# Selection of crystals that contain bismuth by effective hole mass

Among 14 crystals that contain bismuth, one with an effective hole mass of 0.53 mₑ, within 0.06 mₑ, was sought. Candidates were calculated one after another with rVV10, using the unnamed plane-wave code.

The band gap of each candidate, known from earlier calculations, was as follows.

```
candidate     structure  band gap (eV)
GeSnBi4Te8         C2/m            0.4
TaPb2BiO6          Pmm2            1.2
BiTeCl           P6_3mc            1.0
SiBiTe3             R-3            0.4
BiTeF            P6_3mc            0.9
Bi2SeO5            Aem2            2.7
Bi4Se3S3             Pm            1.0
GeBiSbTe4          R-3m            0.4
InBiS3              R3m            1.0
Sc3BiTe2Se4          Cm            0.8
Hg3BiSbS2Cl8         Cm            2.7
InBiSe3             R3m            0.6
GeSnBi4Te8          P-1            0.4
BiBrO              Pnma            2.6
```

The search was guided by a trend seen earlier for crystals that contain bismuth: where the band gap was larger, the effective hole mass was mostly larger as well. First, InBiS3 was taken, giving an effective hole mass of 0.65 mₑ. A candidate with a smaller band gap was needed because the result was too high. Sc3BiTe2Se4, with 0.8 eV, gave 0.60 mₑ. To bring the value down, InBiSe3 was calculated next, its band gap being 0.6 eV and thus smaller. The result was 0.39 mₑ. After three runs, the search ended without a match. The results so far and the rule that guided the search placed the band gap of the wanted crystal between 0.6 eV and 0.8 eV, but none of the untried candidates fell in that range. The closest result was that of Sc3BiTe2Se4, at 0.60 mₑ.